# Screening crystals of space group P2/m by volume per atom

Find one of 11 crystals of space group P2/m whose volume per atom is 21.41 Å³, within 0.20 Å³. You compute the candidates one after another using PBE+D3(BJ) in VASP.

The table below lists the mean atomic mass of every candidate, which is already known.

| candidate | mean atomic mass (u) |
|---|---|
| CuAu3Sn2Sb2 | 141.92 |
| VGaSe2S2 | 57.12 |
| ZrHf2SnSe8 | 99.89 |
| NbGaSe2S2 | 64.12 |
| ZrTaTe2S2 | 98.58 |
| GeSn3Se8 | 88.38 |
| TaVTe4 | 123.72 |
| TiSnSe2S2 | 64.77 |
| CaCdBr4 | 78.68 |
| ZrWSe4 | 98.49 |
| TaGaSe2S2 | 78.79 |

Earlier results for crystals of space group P2/m show that a higher mean atomic mass mostly goes with a larger volume per atom. We use this to choose the next candidate.

First you compute VGaSe2S2 and get 19.20 Å³.

That is too low, so the next candidate has a higher mean atomic mass: TaGaSe2S2, with 78.79 u. It gives 21.36 Å³.

The value is close enough to 21.41 Å³, so this crystal is the answer.